Among 15 crystals of space group R3m, one with a minimum direct gap of 0.573 eV, to within 0.070 eV, is sought. Each candidate is calculated in turn with HSE06 in the unnamed code. Below is the formation energy of each candidate, taken from earlier calculations.

| candidate | formation energy (eV/atom) |
|---|---|
| Zn2Cd3Te3S2 | -0.6277 |
| AlGaIn2N4 | -0.3651 |
| ZnSnAsP | -0.2273 |
| Zn4CdTeSe4 | -0.7594 |
| ZnAlPS | -0.8606 |
| Zn2Cd2SeS3 | -0.8338 |
| Al5Sb3P2 | -0.3814 |
| MgGaInS4 | -0.8728 |
| AgAsSeS | -0.0481 |
| CuGePS | -0.3020 |
| CaAl4As4Se | -0.8074 |
| Al2Ga3SbP4 | -0.4944 |
| ZnAl4As4Se | -0.6720 |
| MgCd4Te5 | -0.6880 |
| InAgSeS | -0.4463 |

Earlier results for crystals of space group R3m show that those with a higher formation energy mostly have a smaller minimum direct gap. This trend guided the choice of candidates.

The search starts with Al2Ga3SbP4, which gives 0.736 eV. The target lies below this value, so InAgSeS, at a higher formation energy of -0.4463 eV/atom, is calculated next: 0.656 eV. This is too high, so a crystal with a higher formation energy is next: Al5Sb3P2, at -0.3814 eV/atom. It gives 1.038 eV. Contrary to the rule, Al5Sb3P2 leads away from the target. The formation energy alone does not decide the outcome, and the search continues. Since the value is above the target, ZnSnAsP is chosen for its higher formation energy of -0.2273 eV/atom. Its result is 0.553 eV. This is the crystal sought. The search took four runs.